At which pressure does the maximum atomic spin moment of V3Mn3Sn2 (Pm) reach 1.543 μB, within 0.010 μB? Calculations with PBEsol in the unnamed plane-wave code answer this. Values are available at 0, 2.5, 5 and 7.5 GPa. Other settings have no entries.

At 0 GPa, the first run gives 1.643 μB. The first result, from an end setting, was too high. Settings on one side are all that is left. We try 2.5 GPa next. The result is 1.542 μB.

The target is met within the tolerance. The search ends after two runs. For exactly 1.543 μB, interpolation between the runs gives about 2.48 GPa.